This workflow looks for the biaxial strain in the (001) plane that brings the mean nearest-neighbour distance of Mo (bcc) to 2.7264 Å, with a tolerance of 0.0010 Å. The calculations use PBE in Quantum ESPRESSO. No run can be made at settings other than -0.75, 0, +0.75 and +1.5 %.

The first run, at 0 %, gives 2.7350 Å. The current result is too high. Since stretching a crystal usually moves its atoms apart, the next setting is chosen on the side that corrects this, which is -0.75 %. It gives 2.7258 Å.

That is close enough to the target of 2.7264 Å, and the search stops after two runs. If the results are interpolated, the setting for exactly 2.7264 Å comes out at about -0.701 %.